## Volume per atom of CuAsS (Pnma) as a function of biaxial strain in the (010) plane

At which biaxial strain in the (010) plane does the volume per atom of CuAsS (Pnma) reach 20.19 Å³, within 0.02 Å³? Calculations with PBE in GPAW answer this. We can run at -1, -0.5, 0, +0.5 and +1 %. No other settings are possible.

The first run, at -0.5 %, gives 19.95 Å³. So far the result is too low. Since stretching a crystal usually gives it more volume, the next run uses +0.5 %. The result is 20.18 Å³. This result meets the target. The search stops after two runs.